For BN (P6_3/mmc), we search for the biaxial strain in the (0001) plane that yields a strain normal to the plane of 0.23 % within 0.02 %, running rev-vdW-DF2 calculations in Quantum ESPRESSO 7.5. Only the settings -1.5, -0.75, +0.75 and +1.5 % enter the calculations, so the answer must come from among them.

The first run, at +0.75 %, gives 0.12 %.
We need a second point to find the direction, as the result is too low. At -0.75 %, the calculation yields -0.12 %.
The two most recent runs define a straight line that meets the target at about +1.44 %. The run at +1.5 %, the nearest available setting, gives 0.22 %.
The value now falls within the tolerance, which ends the search after three runs.